For Zn2SeS (P-4m2), the question was which strain along [001] under uniaxial stress would bring the volume per atom to 20.762 Å³, within 0.009 Å³. Runs with PBEsol+U in Quantum ESPRESSO were made to settle it. The available settings were -1.2, 0, +1.2 and +2.4 %, and no calculations were made between or beyond them.

We began at 0 % and obtained 20.815 Å³.
Given a value that was too high, and given that stretching a crystal usually gives it more volume, the search moved to -1.2 %. The calculation returned 20.756 Å³.
The result was close enough to 20.762 Å³, within the tolerance, and the search stopped here.